Which of 10 crystals of space group P-42m has a band gap of 1.3 eV, within 0.1 eV? Candidates are calculated one by one, using HSE06 in VASP. The geometries used here are those obtained from an earlier relaxation with PBEsol.

Each candidate's mean atomic mass is known in advance, as shown here.

| candidate | mean atomic mass (u) |
|---|---|
| ZrHf3Se8 | 104.87 |
| ZrTi3O8 | 30.23 |
| Li2AuAsTe4 | 99.52 |
| ZnCdCu4Sn2S8 | 57.87 |
| HfSn3O8 | 55.22 |
| ZrHf2TiSe8 | 93.99 |
| Sc6AlInN8 | 32.72 |
| Zn4Te2SeS | 78.47 |
| Zn2CdP2 | 61.02 |
| Y2ScAlN4 | 38.22 |

Past results for crystals of space group P-42m suggest that a higher mean atomic mass mostly means a smaller band gap, and this is used to guide the search.

The first calculation, for ZrTi3O8, yields 4.0 eV. The value exceeds the target. We therefore moved to Zn4Te2SeS, whose mean atomic mass is higher at 78.47 u, and obtained 2.0 eV. From the last two results, a linear estimate puts the target at a mean atomic mass of roughly 95.35 u. Among those left, ZrHf2TiSe8 is nearest with 93.99 u. It yielded 1.0 eV. Outcome: no match found. The guiding rule, taken together with the results so far, places the mean atomic mass of the required crystal between 78.47 u and 93.99 u. No untried candidate lies in that interval. Closest result recorded: ZrHf2TiSe8, with 1.0 eV.